The strain along [001] under uniaxial stress at which the volume per atom of LiZnFe2As2 (P4mm) reaches 14.38 Å³ within 0.01 Å³ is sought. It is determined by PBE calculations with GPAW 26.7.0. Runs are restricted to -1, 0, +1 and +2 %, and no other settings can be used.

Starting at 0 %, the result is 14.45 Å³.

It is known that stretching a crystal usually gives it more volume. With the current value too high, -1 % was therefore chosen next, and 14.38 Å³ was obtained. This result lies within the tolerance of the target value, so no further runs were made.